**Identifying a crystal with a required band gap among crystals of space group R3m**

Which of 9 crystals of space group R3m has a band gap of 4.928 eV within 0.200 eV? To answer this, candidates were calculated one after another using PBE+D3(BJ) as implemented in ABINIT 10.8.3.

Earlier calculations provide the mean nearest-neighbour distance for every candidate. These values are collected in the following table.

```json
[
  {"candidate": "KClO3", "mean nearest-neighbour distance (Å)": 1.7799},
  {"candidate": "CsClO3", "mean nearest-neighbour distance (Å)": 1.8534},
  {"candidate": "Ga4TeSe2S", "mean nearest-neighbour distance (Å)": 2.4665},
  {"candidate": "CdSnS2", "mean nearest-neighbour distance (Å)": 2.5455},
  {"candidate": "InSe", "mean nearest-neighbour distance (Å)": 2.6607},
  {"candidate": "BiSbTeSe2", "mean nearest-neighbour distance (Å)": 2.9068},
  {"candidate": "Hg2PI", "mean nearest-neighbour distance (Å)": 2.6140},
  {"candidate": "RbClO3", "mean nearest-neighbour distance (Å)": 1.8170},
  {"candidate": "BiSbTe2S", "mean nearest-neighbour distance (Å)": 2.9668}
]
```

Previous results for crystals of space group R3m show a general tendency for the band gap to be smaller when the mean nearest-neighbour distance is larger, and candidates were chosen with this in mind.

We began with CdSnS2, obtaining a band gap of 0.616 eV. The value lies below the target. The next candidate, KClO3, has a smaller mean nearest-neighbour distance of 1.7799 Å and yields 5.039 eV. This is the crystal sought, identified after two runs.